Matching a wanted minimum direct gap among crystals of space group Pmn2_1

Which of 13 crystals of space group Pmn2_1 has a minimum direct gap of 6.960 eV, within 0.070 eV? To find out, the minimum direct gap is calculated with r2SCAN+rVV10 in VASP 6.6.1, one candidate at a time.

Earlier calculations give the mean nearest-neighbour distance of each candidate, as listed below.

```
candidate  mean nearest-neighbour distance (Å)
CdSe4S                                  2.3516
GeSnSe2                                 2.6562
PbO                                     2.2253
In2AsP                                  2.5689
Ge2SeS                                  2.4844
Sn2SeS                                  2.6904
CdSnO2                                  2.2468
MgZnO2                                  1.9624
GeSnS2                                  2.5271
AlHO2                                   1.3545
GeSnO2                                  2.0016
GeSnTe2                                 2.8539
Al2AsP                                  2.3856
```

Earlier results for crystals of space group Pmn2_1 show that those with a larger mean nearest-neighbour distance mostly have a smaller minimum direct gap. This guides the choice of the next candidate.

The search starts with In2AsP, whose minimum direct gap turns out to be 0.535 eV. Since the result is too low, the search turns to AlHO2, whose mean nearest-neighbour distance is smaller at 1.3545 Å. Its result is 6.981 eV. The value lies within the tolerance, which makes this crystal the answer to the search.